## Which biaxial strain in the (10-10) plane gives In2Cu2Au (P3m1) the wanted strain normal to the plane

This entry tracks a search over biaxial strain in the (10-10) plane for In2Cu2Au (P3m1). The target is a strain normal to the plane of 2.519 % within 0.200 %, and each run uses PBEsol in the unnamed plane-wave code. Available settings for the runs: -2, -1, +1 and +2 %, and no others.

Starting point +2 % yields −1.983 %.

Current result is too low, and a crystal that is stretched in a plane usually gets thinner across it. That points to +1 %, which comes out at −1.099 %.

From the last two runs, a linear estimate gives roughly −3.1 %. The closest setting that can be run is −2 %, and it yields 2.397 %.

Close enough to 2.519 %. Done after three runs.

Every run mentioned above appears in the table below, in run order.

| strain (%) | normal strain (%) |
|---|---|
| 2 | −1.983 |
| 1 | −1.099 |
| −2 | 2.397 |